**Candidate selection for a required minimum optical phonon frequency among crystals of two elements**

This memo sets out a search among 9 crystals of two elements for a minimum optical phonon frequency of 82.9 cm⁻¹ within 5.0 cm⁻¹, calculating one candidate at a time with PBEsol in the unnamed code.

Values of volume per atom from earlier calculations are available for all candidates and are given here.

| candidate | structure | volume per atom (Å³) |
|---|---|---|
| Al3Pd2 | P-3m1 | 15.8 |
| Hf2Au | I4/mmm | 19.8 |
| TiAg3 | P6_3/mmc | 16.7 |
| SiGe9 | I-4m2 | 22.5 |
| Ni3Sn | Fm-3m | 12.5 |
| ThCu2 | P6/mmm | 18.5 |
| ZrS | NiAs type | 17.1 |
| PtSi2 | fluorite | 15.9 |
| BaBi | P-6m2 | 43.9 |

The selection draws on earlier results for crystals of two elements, in which a larger volume per atom has mostly been accompanied by a lower minimum optical phonon frequency.

1. We began with BaBi, which gives 56.7 cm⁻¹.
2. This is below the target, so a crystal with a smaller volume per atom was chosen next: SiGe9, whose volume per atom is 22.5 Å³. It gives 61.0 cm⁻¹.
3. Next comes ThCu2, chosen for its smaller volume per atom of 18.5 Å³ because the last result was too low, and it yields 127.2 cm⁻¹.
4. From the last two results, a linear estimate puts the target at a volume per atom of roughly 21.2 Å³. Among those left, Hf2Au is nearest with 19.8 Å³. It yielded 84.6 cm⁻¹.

That identifies the crystal sought. The search is complete after four runs.